**Search over pressure for a given Drude plasma energy of LaCu2 (P6/mmm)**

For LaCu2 (P6/mmm), the pressure is sought at which the Drude plasma energy equals 5.466 eV within 0.010 eV. The search uses r2SCAN as implemented in the unnamed plane-wave code. Runs may be carried out at 0, 2.5, 5, 7.5 and 10 GPa, and at no other settings.

The search begins at 0 GPa, where the value is 5.261 eV. The first run was made at one end of the range of settings, and its value came out too low. Only settings on one side of it therefore remain, so 2.5 GPa was run next, giving 5.386 eV. On a linear estimate from the two most recent runs, the target lies near 4.1 GPa. A run at 5 GPa, the nearest available setting, gives 5.464 eV. That lies within tolerance of the target of 5.466 eV, and the search stops after three runs.

For reference, the runs are summarised below in the sequence in which they were made.

```json
[
  {"pressure (GPa)": 0, "Drude plasma energy (eV)": 5.261},
  {"pressure (GPa)": 2.5, "Drude plasma energy (eV)": 5.386},
  {"pressure (GPa)": 5, "Drude plasma energy (eV)": 5.464}
]
```